**Screening crystals that contain silicon for a chosen maximum zone-centre phonon frequency without LO shift**

This section records a search among 11 crystals that contain silicon for one with a maximum zone-centre phonon frequency without LO shift of 490.77 cm⁻¹, within 30.00 cm⁻¹. Each candidate was calculated in turn with PBE in GPAW.

The following table shows, for every candidate, the mean nearest-neighbour distance known from earlier calculations.

| candidate | mean nearest-neighbour distance (Å) |
|---|---|
| SrSi2 (CdI2 type) | 2.684 |
| Si5Ge (P31m) | 2.375 |
| SiO2 (P3_221) | 1.636 |
| NiSi (Pmmn) | 2.358 |
| Si2CO6 (C2) | 1.499 |
| Si6SnC (P-42m) | 2.178 |
| HfSiC2 (P3m1) | 1.997 |
| W3MoSi8 (Cmmm) | 2.612 |
| Si3SnC4 (P-43m) | 1.953 |
| SrSi2 (I4/mmm) | 2.509 |
| SiGe5 (P-62m) | 2.443 |

I relied on a trend seen in earlier results for crystals that contain silicon: where the mean nearest-neighbour distance is larger, the maximum zone-centre phonon frequency without LO shift mostly falls.

The first candidate is HfSiC2, and its maximum zone-centre phonon frequency without LO shift comes out as 805.31 cm⁻¹.

The result lies above the target, so the next candidate was SiGe5, with a larger mean nearest-neighbour distance of 2.443 Å. Its result is 434.79 cm⁻¹.

A straight line through the last two results puts the target at a mean nearest-neighbour distance of about 2.376 Å. Of the remaining candidates, Si5Ge comes nearest, at 2.375 Å. It gives 487.94 cm⁻¹.

So this is the crystal that the search was meant to find, reached after three runs.